For Hg3AsSe4I (single layer), the biaxial strain in its plane is varied until the film height reaches 3.494 Å within 0.005 Å, with each run calculated by SevenNet-l3i5 in SevenNet 0.13.0. The choice is limited to 0, +0.5, +1 and +2 %, because runs were possible only at these settings.

Starting at 0 % gives a value of 3.551 Å.

With the first run at the limit of the range and its value too high, only the settings on the far side were left to try. +1 % came next and gave 3.497 Å. The result lies close enough to 3.494 Å to count as a match, and the search stopped here.